Search over biaxial strain in the (001) plane for a specified volume per atom of SiGeO4 (P-42_1m)

The question is at which biaxial strain in the (001) plane the volume per atom of SiGeO4 (P-42_1m) reaches 9.111 Å³, within 0.020 Å³. Calculations with rigid-ion Morse in LAMMPS 22 Jul 2025 are used to answer it. The accessible settings are limited to -1, 0, +1 and +2 %, and the answer is therefore confined to these values.

At +1 %, the result was 8.998 Å³. Since the value so far is too low and stretching a crystal usually gives it more volume, the search continued with +2 %. This run gave 9.120 Å³.

The result agrees with the target of 9.111 Å³ within the tolerance, so no further runs are needed. The search took two runs. Exactly 9.111 Å³ would correspond to approximately +1.93 %, by interpolation between the runs.